Question: at which biaxial strain in the (001) plane does the density of Al3GaSb2As2 (Fmm2) reach 4.177 g/cm³, within 0.005 g/cm³? We answer this with PBE calculations in VASP. Runs are only possible at -0.8, 0, +0.8 and +1.6 %.

At 0 %, the first calculation gives 4.215 g/cm³.

The search stands at a value that is too high. It is known that stretching a crystal usually lowers its density. Following that, the next setting is +0.8 %. It gives 4.179 g/cm³.

This matches 4.177 g/cm³ within the tolerance. No further runs are needed.